## Crystals that contain tantalum: looking for a chosen longitudinal speed of sound

We look for a crystal with a longitudinal speed of sound of 6.9 km/s, give or take 0.1 km/s, among 8 crystals that contain tantalum. The longitudinal speed of sound is computed for one candidate after another, with PET-OMat-S in UPET 0.3.1. From earlier calculations, the mean nearest-neighbour distance is already known for every candidate:

| candidate | structure | mean nearest-neighbour distance (Å) |
|---|---|---|
| TaSi7C8 | P3m1 | 1.91 |
| Ta8Co | I4/mmm | 2.79 |
| TaCo5 | C2/m | 2.45 |
| TaNb3Si8 | C222 | 2.57 |
| TaCo2Mo | Cmmm | 2.66 |
| TaNb3P4 | Pmm2 | 2.55 |
| TiTaIr2 | P4/mmm | 2.71 |
| TaNbO4 | Cmmm | 2.04 |

For crystals that contain tantalum, earlier calculations suggest that the mean nearest-neighbour distance and the longitudinal speed of sound tend to move in opposite directions: a larger mean nearest-neighbour distance mostly means a lower longitudinal speed of sound. That guides which candidate to try.

To start, we calculate TaCo2Mo and get 5.2 km/s.

Too low a value calls for a smaller mean nearest-neighbour distance. The candidate TaCo5, with 2.45 Å, is calculated next and gives 5.2 km/s.

That is too low, so a crystal with a smaller mean nearest-neighbour distance is next: TaNbO4, whose mean nearest-neighbour distance is 2.04 Å. It gives 6.8 km/s.

So this is the one, and no further candidates need checking.